**Dependence of the volume per atom of Ti3NbSi2Ge2 (Pmmm) on the pressure**

Calculations with PBE, performed in CP2K 2026.2, are used to find the pressure at which Ti3NbSi2Ge2 (Pmmm) has a volume per atom of 15.228 Å³, allowing a deviation of 0.040 Å³. Calculations are available only at the settings 0, 2.5, 5 and 7.5 GPa.

The first run, at 0 GPa, gives 15.821 Å³. The value so far is too high. Since pressure lowers the volume per atom, the next run used 2.5 GPa, which gave 15.515 Å³. A linear estimate from the last two results places the target near 4.8 GPa. The closest setting that can be used is 5 GPa, and it yields 15.235 Å³. This is close enough to the target of 15.228 Å³, and the search stops.

Each run mentioned above appears in the table below, listed in the order of its calculation.

```
pressure (GPa)  volume per atom (Å³)
0                             15.821
2.5                           15.515
5                             15.235
```